# Identification of a crystal with a prescribed band gap among crystals of space group Pm

Among 9 crystals of space group Pm, a crystal with a band gap of 2.8 eV within 0.1 eV is sought. The candidates are calculated one after another with TASK in GPAW. The calculations were carried out on structures that had already been relaxed with r2SCAN.

Known values of the mean atomic mass for the candidates are collected in the following table.

```
candidate  mean atomic mass (u)
MgHg3S4                   94.29
ZrSiGe2O8                 32.71
YGaIn2N4                  55.54
In4TeS3                   85.38
MgHg3Se4                 117.74
SiGe2SnO8                 35.00
Cd4Te2SeS                101.98
Ag6AsPSe8                 86.56
MgZn3SeS3                 49.45
```

Earlier results for crystals of space group Pm show that those with a higher mean atomic mass mostly have a smaller band gap. This trend was used to guide the choice of candidates.

A value of 1.5 eV is found for the first candidate, YGaIn2N4. This result is too low, so a crystal with a lower mean atomic mass is taken next: ZrSiGe2O8, with a mean atomic mass of 32.71 u. It gives 2.8 eV. This crystal meets the target within the tolerance and is thus the one being looked for.